Lattice parameter a of ZrHfO4 (P-4m2) as a function of pressure

We look for the pressure that gives ZrHfO4 (P-4m2) a lattice parameter a of 3.552 Å, to within 0.003 Å. Each run is a PBE calculation in VASP. For this search, the available settings are 0, 3, 6, 9 and 12 GPa. Values in between cannot be calculated.

We start at 0 GPa. The result is 3.605 Å.

Here the result is too high. It is known that pressure usually shortens the lattice parameters. Following this, we try 6 GPa. It yields 3.576 Å.

Next comes a linear estimate. The last two runs point to about 11.0 GPa. At 12 GPa, the closest setting, the result is 3.550 Å.

This is close enough to 3.552 Å. The answer is 12 GPa, with 3.550 Å, after three runs.